### Finding the biaxial strain in the (001) plane that gives Ir (fcc) the wanted density of states near the Fermi level

The question here is at which biaxial strain in the (001) plane the density of states near the Fermi level of Ir (fcc) reaches 0.92 states/eV per atom, within 0.01 states/eV per atom. We answer it with PBE calculations in SIESTA. Runs can only be done at the following settings: -1.5, 0, +1.5 and +3 %.

Starting at 0 %, we get 0.95 states/eV per atom. The value is too high, but one run does not show the direction. We try +3 % next and get 1.03 states/eV per atom. A linear estimate from the last two runs gives about −1.1 %. The nearest setting we can use is −1.5 %, and it gives 0.92 states/eV per atom. This is close enough to the target of 0.92 states/eV per atom, which ends the search after three runs.